We want the biaxial strain in the (001) plane at which In2BP3 (I-4m2) has a maximum zone-centre phonon frequency without LO shift of 620 cm⁻¹, with a tolerance of 1 cm⁻¹. Each run is a PBEsol calculation in VASP 6.6.1. The available settings are -3.6, -2.4, -1.2 and 0 %. Values between them cannot be run.

We start at 0 %. The result is 603 cm⁻¹.

The result of the first run, made at the edge of the range of settings, was below the target. This leaves settings on one side only. Of these, -2.4 % is run next, with the result 620 cm⁻¹.

The value is close enough to the target of 620 cm⁻¹, so no further run is needed.